At which biaxial strain in the (110) plane does the density of GaN (rock salt) come to 7.26 g/cm³, to within 0.02 g/cm³? We answer this question with HSE06 calculations in VASP 6.6.1. Only the settings -1.5, -0.75, 0, +0.75 and +1.5 % may be used for runs. Intermediate values are not accessible.

Starting at 0 %, we obtain 7.42 g/cm³.

We know from physics that stretching a crystal usually lowers its density. With the present value too high, the appropriate next setting is +0.75 %, and the calculation there gives 7.34 g/cm³.

A straight line through the last two runs reaches the target at about +1.50 %. The nearest available setting is +1.5 %, which gives 7.25 g/cm³.

The result therefore meets the target within the tolerance. In total, three runs were needed.